## Among crystals of space group C2/m that contain oxygen, one with the right minimum direct gap

Among 13 crystals of space group C2/m that contain oxygen, we look for one whose minimum direct gap is 1.34 eV, give or take 0.20 eV, using MS2 in VASP 6.6.1 to calculate one candidate after another. The structures themselves come from an earlier relaxation with PBEsol. What is known in advance is the mean atomic mass of each candidate, given in the following table.

```
candidate  mean atomic mass (u)
In2Si2O7                     36
Si3GeO8                      24
Y2Si2O7                      31
Sc2O3                        28
GeSn3O8                      46
Zr3GeO8                      40
Sc2Si2O7                     23
HfTi3O8                      38
Hf3GeO8                      61
TaNO                         70
MoPb2O5                      74
Ga2O3                        37
ScInCu2O4                    44
```

Among crystals of space group C2/m that contain oxygen, a higher mean atomic mass has mostly gone with a smaller minimum direct gap in earlier results, and the search uses this to pick candidates.

We begin with HfTi3O8. Its minimum direct gap comes out as 2.32 eV. That is too high, so the next candidate should have a higher mean atomic mass: GeSn3O8, at 46 u. It gives 1.26 eV. That matches the target of 1.34 eV within the tolerance, so the search ends with this crystal.